Which of the crystals that contain silicon has the transverse speed of sound I want?

I had 11 crystals that contain silicon and wanted one with a transverse speed of sound of 5.24 km/s, give or take 0.10 km/s. Using PET-MAD-S 1.6 in UPET 0.3.1, I calculated the transverse speed of sound for one candidate after another. I started from the known mean atomic mass of each candidate:

```
candidate          mean atomic mass (u)
ZrTiSi2Ge2 (F222)                 56.75
MgCdSi2As4 (I-4)                  61.57
ZrHfSi2 (Pmn2_1)                  81.47
HfSi4C5 (Cm)                      35.09
SiGe (P-3m1)                      50.36
Si3Ge (P-4m2)                     39.22
MgSiO3 (R-3)                      20.08
TiSi2C3 (P6_3mc)                  23.34
Si21GeSn2 (Cmm2)                  37.49
Si5PbN8 (Pm)                      32.83
Si5Ge2C3 (C2)                     32.17
```

Among crystals that contain silicon, earlier results suggest that a higher mean atomic mass mostly goes with a lower transverse speed of sound. That gave me a way to choose. The search opens with Si5PbN8, whose transverse speed of sound turns out to be 4.26 km/s. The result is below the target, so I picked MgSiO3, whose mean atomic mass is lower at 20.08 u. It gives 5.92 km/s. A linear estimate points to a mean atomic mass of roughly 25.30 u. Among the remaining crystals, TiSi2C3 is closest at 23.34 u, and its result is 5.94 km/s. The rule of thumb failed for TiSi2C3, whose result moved away from the target. So the mean atomic mass is only part of the picture, and I continued. Since the value is too high, I chose Si5Ge2C3, with a mean atomic mass of 32.17 u, which is higher. The result is 5.26 km/s. So this is the crystal the search was meant to find.